**Controlling the mean nearest-neighbour distance of Bi2S2O (P4/nmm) with the biaxial strain in the (001) plane**

Runs with PET-MAD-S 1.6+D3(BJ) in UPET 0.3.1 were used to locate the biaxial strain in the (001) plane at which the mean nearest-neighbour distance of Bi2S2O (P4/nmm) equals 2.4959 Å to within 0.0010 Å. Calculations can only be done at -2.25, -1.5, -0.75 and 0 %.

At 0 %, the first calculation gives 2.4978 Å. So far the value is too high. The next setting follows from the fact that stretching a crystal usually moves its atoms apart, which points to -1.5 %. Its result is 2.4888 Å. With the target between the values at -1.5 % and 0 %, the next setting is -0.75 %. The result there is 2.4930 Å. The target of 2.4959 Å lies between the results for the neighbouring settings -0.75 % and 0 %, but neither is within the tolerance. The closer one is 0 %, at 2.4978 Å. A straight line between the two results reaches the target at about -0.30 %.